## Search for the pressure that gives Ru (hcp) a target product of resistivity and mean free path

At which pressure does Ru (hcp) have a product of resistivity and mean free path of 4.576 ×10⁻¹⁶ Ω m²? A deviation of up to 0.007 ×10⁻¹⁶ Ω m² is accepted. The search uses PBEsol calculations run in the unnamed code. The set of accessible settings is limited to 0, 4, 8, 12 and 16 GPa.

Run 1: 16 GPa. Result: 4.439 ×10⁻¹⁶ Ω m².

The first run used a setting at one end of the range. Its result was too low. Only settings on one side now remain. The next run uses 12 GPa. It gives 4.468 ×10⁻¹⁶ Ω m².

By a straight line through the last two points, the target lies near -2.9 GPa. 0 GPa is the nearest setting available. It yields 4.576 ×10⁻¹⁶ Ω m².

The tolerance is met. The search concludes with three runs in total.

The following table gives every run described so far. The rows follow the order in which the runs were made.

```
pressure (GPa)  resistivity × mean free path (×10⁻¹⁶ Ω m²)
16                                                   4.439
12                                                   4.468
0                                                    4.576
```